# Which value of the isotropic strain gives GaN (wurtzite) the required energy above the undeformed crystal

We want the isotropic strain that brings the energy above the undeformed crystal of GaN (wurtzite) to 10 meV/atom, with a tolerance of 3 meV/atom. To find it, we run calculations with PBE in the unnamed plane-wave code at several settings. The available settings are limited to -3, -2.4, -1.8, -1.2 and -0.6 %.

As a starting point we take -3 %, which gives 57 meV/atom.
The value so far is too high. Since the energy rises as the crystal is deformed further, the next setting should be -1.8 %. It gives 20 meV/atom.
Since the last change went the right way but not far enough, the next setting is -0.6 %. It gives 2 meV/atom.
Now the target is bracketed by -1.8 % and -0.6 %. We pick -1.2 %, between the two, and get 9 meV/atom.
We are within the tolerance now, and the search stops.